Calculations with r2SCAN in VASP seek the biaxial strain in its plane at which the minimum direct gap of HfTiSe2S2 (single layer) equals 0.487 eV, within 0.020 eV. The possible settings are -1.6, -0.8, 0, +0.8 and +1.6 %. Values between them were not calculated.

The first run, at 0 %, gives 0.404 eV. This is too low. One run does not show which way to go. A second run is made at -0.8 %. It gives 0.317 eV.

A linear estimate from the last two runs puts the target near +0.76 %. The closest setting is +0.8 %, which gives 0.483 eV. The value is within the tolerance of the target, so the search stopped.

All runs are given in the following table. They appear in the order in which they were made.

| strain (%) | minimum direct gap (eV) |
|---|---|
| 0 | 0.404 |
| -0.8 | 0.317 |
| 0.8 | 0.483 |